Searching crystals that contain tin for a chosen band gap

Which of 9 crystals that contain tin has a band gap of 4.736 eV, within 0.200 eV? The band gap is calculated with HSE06 in VASP, one candidate at a time. Before these calculations, the structures had been relaxed with PBEsol.

The known mean atomic masses of the candidates are listed below.

| candidate | structure | mean atomic mass (u) |
|---|---|---|
| ZrGeSn2O8 | Pm | 44 |
| In2Sn | antifluorite | 116 |
| ZrPtSn | half-Heusler | 135 |
| GeSnSeS | R3m | 76 |
| SnO2 | Pa-3 | 50 |
| HfSnSe4 | Cmmm | 102 |
| HfSnN2F2 | P-4m2 | 61 |
| Mg2SiSnO6 | R3 | 29 |
| BaSrHfSnO6 | I-4 | 62 |

Previous results for crystals that contain tin suggest a link: a higher mean atomic mass mostly comes with a smaller band gap. The choice of candidates follows this.

HfSnSe4 is calculated first. The result is 0.000 eV.

Too low. The search moves to a lower mean atomic mass and takes Mg2SiSnO6 (29 u). Its result is 5.339 eV.

A straight line through the last two results puts the target at a mean atomic mass of about 37 u. Of the remaining candidates, ZrGeSn2O8 comes nearest, with 44 u, and gives 3.158 eV.

No match was found. Judging by the results so far and the rule behind the search, the mean atomic mass of the wanted crystal should lie between 29 u and 44 u. No candidate left to try has a mean atomic mass in that interval. The closest was Mg2SiSnO6, at 5.339 eV.